Locating a target value of band gap among crystals of space group R3m

We sought, among 13 crystals of space group R3m, a crystal with a band gap of 1.3 eV, within 0.1 eV. The band gap was calculated for one candidate at a time with PBE in Quantum ESPRESSO. Structural relaxation had been carried out with PBEsol before the present calculations.

The following table gives the known mean atomic mass for every candidate.

| candidate | mean atomic mass (u) |
|---|---|
| ZnSiN2 | 30 |
| ScBiO3 | 60 |
| Hf2Ti2WC5 | 70 |
| CsGeCl3 | 62 |
| HfCrNO | 65 |
| Hf2Nb2RuN5 | 71 |
| Ta3GeSnC3 | 96 |
| YAgSeO | 73 |
| NaLiNb2O6 | 31 |
| GeSnPCl | 64 |
| Cd5Se4S | 91 |
| MgGaInO4 | 39 |
| TiTa2NbCo8 | 81 |

Among crystals of space group R3m, a higher mean atomic mass has in earlier results mostly gone with a smaller band gap. The selection of candidates was guided accordingly. Starting with HfCrNO, the calculated band gap is 0.0 eV. As the result falls short of the target, we turned to MgGaInO4, whose mean atomic mass is lower (39 u). The calculated value is 2.2 eV. As the result exceeds the target, we turned to ScBiO3, whose mean atomic mass is higher (60 u). The calculated value is 2.9 eV. For ScBiO3, the value departs from the target instead of approaching it. The mean atomic mass alone therefore does not account for the trend. Being above the target, this result points to a higher mean atomic mass. GeSnPCl, with 64 u, was therefore calculated next and gives 0.0 eV. The last two results, connected by a straight line, point to a mean atomic mass of around 62 u. Of those remaining, CsGeCl3 lies nearest at 62 u and yields 1.3 eV. This crystal is therefore the one sought, and the search ends here.